GaInP2 (P3m1): finding the strain along [11-20] under uniaxial stress that gives a wanted minimum direct gap

The question is which strain along [11-20] under uniaxial stress gives GaInP2 (P3m1) a minimum direct gap of 0.57 eV, within 0.01 eV. It was answered by calculations with PBEsol in VASP. Bear in mind that we can only look at 0, +1, +2 and +3 %, since those are the settings for which runs can be done here.

A first calculation at 0 % yields 0.64 eV. The first run sat at one end of the available settings and its value came out too high. That leaves only the settings on one side, so the next run uses +2 %, which gives 0.50 eV. A straight line through the last two runs reaches the target at about +1.0 %. The nearest available setting is +1 %, which gives 0.57 eV. That meets the target within the tolerance, which ends the search after three runs.